Finding the share of As replaced by Sb at which ZnAlAsSe (R3m) reaches a chosen band gap

Calculations with r2SCAN+D3(BJ)-ATM in the unnamed plane-wave code are used to find out which share of As replaced by Sb brings the band gap of ZnAlAsSe (R3m) to 1.57 eV, to within 0.07 eV. It should be kept in mind that runs are possible only at 0, 33.3, 66.7 and 100 %.

The first run, at 100 %, gives 0.60 eV.

Since the first result was too low and it came from the setting at the very end of the range, the search had to move in the only direction left. This led to 33.3 %, which gave 1.54 eV.

This value is within the tolerance, so 33.3 % is the answer, with 1.54 eV. In total, two runs were needed.